For MnCoP (P-62m), what share of P replaced by As gives a lattice parameter c of 3.5418 Å within 0.0040 Å? Calculations with PBE, done in VASP, will tell us. Runs were not possible at arbitrary settings. We could use 0, 33.3, 66.7 and 100 % and no others.

To start, we try 0 %, which gives 3.4352 Å. With the starting setting at one extreme and its result too low, the remaining options all lay in one direction. Following that direction, 33.3 % was run next and gave 3.5316 Å. That was a step the right way, yet too small. The next run is further on, at 66.7 %, and it yields 3.5539 Å. We were not able to reach the target within the tolerance. It lies between the results for 33.3 % and 66.7 %, two neighbouring settings, and no setting exists between them. The best we can report is 33.3 %, with 3.5316 Å. A linear estimate places the target of 3.5418 Å at about 49 %.